Finding the pressure at which AlGa3P4 (Amm2) reached a chosen volume per atom

I wanted to know at which pressure the volume per atom of AlGa3P4 (Amm2) would come to 19.9 Å³, within 0.1 Å³. This was worked out with rSCAN calculations in GPAW. The only settings at which runs could be carried out were 0, 1.5, 3, 4.5 and 6 GPa.

The first run, at 0 GPa, gave 20.5 Å³.

At this point the value was too high. From physics, pressure lowers the volume per atom. Following this, 3 GPa was run next and gave 19.9 Å³. This was within the tolerance of the target, so the search ended.